### Selection of a crystal with a given Drude plasma energy from crystals that contain silver

Target: Drude plasma energy of 7.0 eV, tolerance 0.1 eV. Candidates: 8 crystals that contain silver. Method: PBEsol. Program: VASP. Calculations are made one candidate at a time.

The candidates and their Fermi velocity, as obtained in earlier calculations:

```
candidate  structure  mean Fermi velocity (×10⁵ m/s)
AgW2       CdI2 type                             4.5
AgPt         WC type                             8.7
Al2CuAg       P4/mmm                             8.9
In2CuAg        P-3m1                            10.4
Ag2Pt      CdI2 type                             9.0
AgSn3          P-3m1                             9.3
GaAg         WC type                            11.7
NiAgRu2       P4/mmm                             3.2
```

The choice is guided by earlier results for crystals that contain silver: in these, the Drude plasma energy is mostly higher where the Fermi velocity is higher.

1. The first candidate is NiAgRu2. Its Drude plasma energy is 6.5 eV.
2. The value is too low. AgW2, with its higher Fermi velocity of 4.5 ×10⁵ m/s, is calculated next and yields 5.7 eV.
3. The result for AgW2 moved away from the target, contrary to the rule of thumb. Fermi velocity therefore does not determine the outcome alone. The search continues. Since the value falls short of the target, the search moves to a higher Fermi velocity. AgPt, at 8.7 ×10⁵ m/s, gives 7.1 eV.

AgPt meets the target with 7.1 eV. The search required three runs.